A c-axis Drude plasma energy of 5.131 eV, within 0.200 eV, is looked for among 10 crystals with the hcp structure. Candidates are calculated singly with AM05 in VASP. For reference, volume per atom is listed below for all candidates, taken from calculations made earlier.

```
candidate,volume per atom (Å³)
Hf,21.6
Be,7.9
Tc,13.9
Ti,16.7
Y,31.6
Os,13.8
Sr,53.8
Mg,22.6
Ru,13.2
Zr,22.5
```

Earlier results for crystals with the hcp structure show that those with a larger volume per atom mostly have a lower c-axis Drude plasma energy. This was used to guide the choice of candidates.

1. Ru is calculated first, and its c-axis Drude plasma energy comes out as 9.602 eV.
2. Since the value is too high, a larger volume per atom is looked for. Y (31.6 Å³) is chosen and gives 5.176 eV.

With this, the sought crystal is found, and no further candidates were calculated.